### Finding the strain along [0001] under uniaxial stress that gives HfB2 (P6/mmm) the wanted volume per atom

At which strain along [0001] under uniaxial stress does the volume per atom of HfB2 (P6/mmm) reach 9.75 Å³, within 0.02 Å³? I ran PBE calculations in CP2K to find out. Calculations were possible at -3, -1.5, 0, +1.5 and +3 %, and at no other settings.

First run at +1.5 %: 9.99 Å³.

Stretching a crystal usually gives it more volume. Given that the value is too high, 0 % is the sensible next setting, and it gives 9.89 Å³.

A straight line through the last two runs reaches the target at about -2.1 %. The nearest available setting is -1.5 %, which gives 9.80 Å³.

Drawing a straight line through the last two results puts the target near -2.3 %. I ran the nearest setting, -3 %, and got 9.71 Å³.

The target of 9.75 Å³ lies between the results for -3 % and -1.5 %, which are neighbouring settings, but neither result is within the tolerance. The closest is -3 %, with 9.71 Å³. A straight line between the two results reaches the target at about -2.3 %.